**A target mean nearest-neighbour distance among crystals that contain hafnium**

The task is to find, among 8 crystals that contain hafnium, a crystal whose mean nearest-neighbour distance is 2.21 Å within 0.01 Å. The calculations use PBE in CP2K. They are done one candidate at a time.

For each candidate, the mean atomic mass is already known:

```
candidate   structure  mean atomic mass (u)
HfW2SnN4O4         Cm                 65.41
BaHf2PbO6        I4mm                 79.75
ZrHfO4          I-4m2                 55.62
Hf3Si3N8           Pm                 52.27
Hf3SnO8          P3m1                 65.18
Hf2SnC       P6_3/mmc                121.93
HfTa5N6         P-6m2                 97.27
BaSrZrHfO6      F-43m                 59.07
```

We know something from earlier results. In crystals that contain hafnium, the mean nearest-neighbour distance is mostly larger when the mean atomic mass is higher. The search uses this.

We calculate Hf2SnC first. Its mean nearest-neighbour distance is 2.49 Å. Too high. The next choice is BaHf2PbO6, whose mean atomic mass is lower, at 79.75 u. Its result is 2.21 Å. That crystal meets the target of 2.21 Å. The search ends after two runs.